This page records a search for the pressure that gives ScInN2 (R3m) a maximum zone-centre phonon frequency without LO shift of 600.1 cm⁻¹, within 2.0 cm⁻¹. All runs were made with PBEsol in VASP 6.6.1. The runs are restricted to 0, 2.5, 5 and 10 GPa.

The search is started at 0 GPa, where 586.7 cm⁻¹ results.

Too low a value was returned by the first run, made at an extreme setting. This left settings on a single side, of which 2.5 GPa was taken next. It gave 599.5 cm⁻¹. The result lies close enough to the target, and no further runs are needed. In total, two runs were made.